To find which of 14 films that contain rhodium reaches a maximum atomic spin moment of 3.852 μB (within 0.100 μB), I calculated candidates one after the other using PBEsol in the unnamed code.

The table below collects the mean nearest-neighbour distance of the candidates from earlier calculations.

```
candidate	crystal structure	film	mean nearest-neighbour distance (Å)
MnRhSb(110)	half-Heusler	10.6 Å	2.55
CoNiRh2(100)	–	8 Å, Ni at the surface	2.50
CoRh(100)	C2/m	16.6 Å	2.50
AlCoRh2(100)	–	8 Å, Al at the surface	2.52
AlFe2Rh(110)	–	8 Å, Rh at the surface	2.52
CoPtRh2(001)	–	8 Å, Pt at the surface	2.51
Co3Rh(001)	–	14 Å, Rh at the surface	2.45
KNaRhF6(10-10)	–	10 Å, Na at the surface	2.05
Ti3Mn3Rh3Ge2Pb(110)	–	13 Å, Pb at the surface	2.54
Ti3Mn3Rh3Ge2Sn(110)	–	13 Å, Sn at the surface	2.54
TiMnRhGe(110)	F-43m	8.4 Å	2.50
Ti2Co3Rh3(111)	–	8 Å, Rh at the surface	2.48
Co2Rh(10-10)	P-3m1	4.5 Å	2.42
CsKRhF6(10-10)	–	10 Å, Cs at the surface	2.12
```

Earlier results for films that contain rhodium show that those with a larger mean nearest-neighbour distance mostly have a larger maximum atomic spin moment as well, so I used that to guide the choice.

Starting with Ti2Co3Rh3(111), I got a maximum atomic spin moment of 0.466 μB. The value was below the target. Going to a larger mean nearest-neighbour distance meant Ti3Mn3Rh3Ge2Pb(110), at 2.54 Å, which gave 2.602 μB. To bring the value up, I chose MnRhSb(110), with a larger mean nearest-neighbour distance of 2.55 Å, and it gave 3.852 μB. Since this is within the tolerance, this crystal is the answer, found after three runs.